# Tuning SiSn (zinc blende) to a set bulk modulus through the share of Sn replaced by Ge

Search for SiSn (zinc blende): at what share of Sn replaced by Ge is the bulk modulus equal to 55.74 GPa, within 1.00 GPa? Each run is a PET-OMAD-S calculation in UPET. Runs are available only at 0, 25, 50, 75 and 100 %.

The search starts at 25 %. The result is 61.46 GPa.

The value is above the target. With one run the direction is not known, so the second run is at 75 %. Result: 70.91 GPa.

The last step moved away from the target. A run on the other side, at 0 %, gives 56.26 GPa.

This meets the target of 55.74 GPa. No further runs.

Each run from the text above is listed here in the order it was done.

```
share replaced (%)  bulk modulus (GPa)
25                               61.46
75                               70.91
0                                56.26
```